The task is to find, among 13 crystals of three elements, a crystal with an effective electron mass of 0.310 mₑ within 0.010 mₑ. We use LDA in Elk 10.4.9 and treat the candidates one by one. The crystal structures used here come from an earlier relaxation with r2SCAN.

For each candidate, the band gap is already known from previous calculations. The table collects these values.

```
candidate              band gap (eV)
TaAlPt (half-Heusler)           0.50
Th2SeN2 (I4/mmm)                1.71
ScAl3N4 (Pm-3m)                 1.93
KInBr2 (P-3m1)                  2.51
TaGaPt (half-Heusler)           0.92
TaTlPt (half-Heusler)           0.99
CdPbSe2 (P-4m2)                 0.59
ScAlN2 (P4/mmm)                 0.58
CsK2P (Heusler)                 0.97
Al3InN4 (Pm-3m)                 1.87
YGaN2 (P-4m2)                   0.34
Al3SbAs2 (P3m1)                 0.55
NbInPt (half-Heusler)           0.47
```

Earlier calculations on crystals of three elements reveal a trend: the crystals with a larger band gap mostly show a larger effective electron mass as well. The search follows this trend.

1. A first calculation, for YGaN2, returns 0.217 mₑ.
2. This result is too low, so we turn to a crystal with a larger band gap: CdPbSe2, whose band gap is 0.59 eV. It gives 0.285 mₑ.
3. We are below the target and move to TaGaPt, whose band gap of 0.92 eV is larger. This gives 0.182 mₑ.
4. Against the rule of thumb, the result for TaGaPt moves away from the target. The band gap is thus only part of the picture, and we go on. We are below the target and move to Th2SeN2, whose band gap of 1.71 eV is larger. This gives 0.313 mₑ.

Th2SeN2 reaches 0.310 mₑ within the tolerance, at 0.313 mₑ. This ends the search.